Using LDA in CP2K, we calculate the density of candidates from a set of 9 crystals that contain calcium, one at a time, until one lies within 0.100 g/cm³ of 4.616 g/cm³.

Before starting, here is the mean atomic mass of every candidate, taken as known.

```
candidate    structure  mean atomic mass (u)
Ca2Mg4Te3S3       C2/m                    55
Ca2PBr           P-6m2                    48
CaCdC2O6           R-3                    27
CaGeH2O4         I-42d                    22
Ca2As           I4/mmm                    52
CaZnGeBi2        P-6m2                   119
CaAs2O6          P-31m                    32
Ca3Ag3As2P         P-6                    69
CaGe2           P6/mmm                    62
```

Earlier results for crystals that contain calcium show that those with a higher mean atomic mass mostly have a higher density. We use this to guide the choice. We start with Ca2Mg4Te3S3, which gives 3.937 g/cm³. To bring the result up, we choose Ca3Ag3As2P, whose mean atomic mass of 69 u is higher. Its result is 5.895 g/cm³. Fitting a straight line to the last two results gives a mean atomic mass of about 60 u. The best match left is CaGe2 (62 u), which comes out at 4.653 g/cm³. This is the crystal we were looking for, so the search stops here.